Our question: at what biaxial strain in the (0001) plane does the minimum direct gap of BN (wurtzite) reach 8.425 eV, within 0.030 eV? We answer it with r2SCAN calculations in the unnamed code. The available settings are 0, +1, +2 and +3 %. No values in between can be computed here.

The first run is at 0 %. It gives 8.988 eV. We started at the extreme setting. The value was too high. So we can only move in one direction, and +1 % comes next. It gives 8.820 eV. A linear estimate gives about +3.4 %. We pick +3 %, the closest available setting. The run gives 8.425 eV. This is close enough to the target of 8.425 eV. We stop here.